Determination of the pressure at which Na2GeO3 (Cmc2_1) attains a specified volume per atom

This entry documents a search for the pressure at which Na2GeO3 (Cmc2_1) attains a volume per atom of 11.803 Å³ (tolerance 0.200 Å³), using AM05 in VASP 6.6.1. Results exist for the settings 0, 5, 10, 15 and 20 GPa only. Intermediate settings were not computed.

The first run, at 10 GPa, gives 12.280 Å³. As pressure lowers the volume per atom, and the value obtained so far was too high, the search continued with 15 GPa. The result was 11.684 Å³. This is within the tolerance, and the search ends here. Between the calculated points, the value of 11.803 Å³ itself corresponds to approximately 14.00 GPa.